Our task is to find, among 9 crystals of four elements, a crystal with a volume per atom of 31.96 Å³, within 0.70 Å³. Each candidate is calculated in turn with PBEsol, using GPAW. As a guide, the following table gives the known mean atomic mass of each candidate.

| candidate | structure | mean atomic mass (u) |
|---|---|---|
| TiNb4AlC2 | P-6m2 | 58.8 |
| Al2SnPbO6 | R32 | 47.6 |
| YTaW3Mo | R3m | 152.9 |
| Ge4TeSeS2 | C2/m | 70.2 |
| KLiMnS2 | I-4m2 | 33.0 |
| ZnCdHgSe3 | Imm2 | 102.5 |
| Sr2Ca2GeSn | Pmn2_1 | 74.5 |
| TlPbI2Cl | P4/mmm | 140.2 |
| BaFeTeS | Pmm2 | 88.2 |

Our choice is guided by earlier results for crystals of four elements, in which a higher mean atomic mass mostly went along with a larger volume per atom. Our first choice is KLiMnS2, for which we obtain 20.89 Å³. To raise the result, a candidate with a higher mean atomic mass is selected: Sr2Ca2GeSn (74.5 u), giving 31.84 Å³. That falls within the tolerance, so the search ends here with this crystal after two runs.